For VW2MoS8 (P3m1), the pressure is varied until the volume per atom reaches 16.807 Å³ within 0.030 Å³. All runs use PBE+D3(BJ) in VASP. The set of permitted settings is limited to 0, 0.5, 1, 1.5 and 2 GPa.

The initial run is made at 0 GPa and gives 17.132 Å³. 1 GPa is chosen next because the value is too high and pressure lowers the volume per atom. The calculation returns 16.819 Å³. With this result inside the tolerance, the workflow finishes after two runs.